The target is a density of states near the Fermi level of 0.55 states/eV per atom, within 0.01 states/eV per atom. The candidates are 8 crystals of space group R-3m that contain molybdenum. Each is calculated in turn with LAK in VASP. The structures used here come from a relaxation with PBE. We already know the mean atomic mass of every candidate. The table lists these values.

```
candidate,mean atomic mass (u)
Mo3N2,63.17
NbMoN2,54.22
ZrMoN2,53.80
AlMo,61.47
CuMo3,87.85
ZrMoC2,52.80
Ti4MoC5,34.75
TiMoN2,42.96
```

The choice rests on earlier results for crystals of space group R-3m that contain molybdenum. There, a higher mean atomic mass mostly comes with a higher density of states near the Fermi level.

ZrMoC2 is calculated first. Its density of states near the Fermi level is 0.30 states/eV per atom. The result lies below the target. So we move to a higher mean atomic mass. Mo3N2, with 63.17 u, gives 0.64 states/eV per atom. Draw a straight line through the last two points. It meets the target near a mean atomic mass of 60.43 u. AlMo is closest, at 61.47 u, and yields 0.55 states/eV per atom. That is the crystal we wanted. The search took three runs.